Mean nearest-neighbour distance of Cu3Ag3Sn2 (Pm) as a function of biaxial strain in the (001) plane

Search for the biaxial strain in the (001) plane that brings the mean nearest-neighbour distance of Cu3Ag3Sn2 (Pm) to 2.735 Å, within 0.001 Å. The values are calculated with PBE in VASP 6.6.1. Only the following settings are available: -1, 0, +1 and +2 %.

The first run is at +2 %. It gives 2.742 Å. Because stretching a crystal usually moves its atoms apart and the current value is too high, the next setting to try is 0 %. This yields 2.735 Å. The tolerance is met. The search stops here.